We look for a crystal with a bulk modulus of 140.62 GPa, allowing 7.00 GPa, among 13 crystals that contain oxygen. One candidate at a time is calculated with MACE-MPA-0 in MACE.

The table below lists the volume per atom of each candidate, taken from earlier calculations.

\begin{tabular}{lrr}
\hline
candidate & structure & volume per atom (Å³) \\
\hline
Mg4TiSiO8 & F-43m & 10.3 \\
Ti4In2NO & P-3m1 & 14.5 \\
Th2BiIO2 & P4mm & 22.5 \\
Li2ZrSiO5 & P4/nmm & 11.3 \\
CoCuIr4O8 & F-43m & 11.7 \\
Cs6CuAgO2 & P-6m2 & 40.3 \\
Ba2TiNbO6 & Fm-3m & 13.8 \\
CaMg3CdO5 & Imm2 & 11.5 \\
Hf2TiO6 & Immm & 10.4 \\
Cd3BiO8 & R-3m & 18.8 \\
WMoO6 & P4/mmm & 14.3 \\
GdGa3O6 & C2/m & 12.9 \\
Bi4TeSeO4 & Cmmm & 19.8 \\
\hline
\end{tabular}

To choose among the candidates, we use what earlier results for crystals that contain oxygen show: a larger volume per atom mostly comes with a lower bulk modulus. The search starts with Cd3BiO8, which gives 24.95 GPa. That is too low, so the next candidate has a smaller volume per atom: Mg4TiSiO8, with 10.3 Å³. It gives 160.73 GPa. That is too high, so the next candidate has a larger volume per atom: Ba2TiNbO6, with 13.8 Å³. It gives 156.22 GPa. Because this is too high, we try Ti4In2NO, which has a larger volume per atom (14.5 Å³), and obtain 137.49 GPa. This crystal is the one that was looked for, so the search ends here.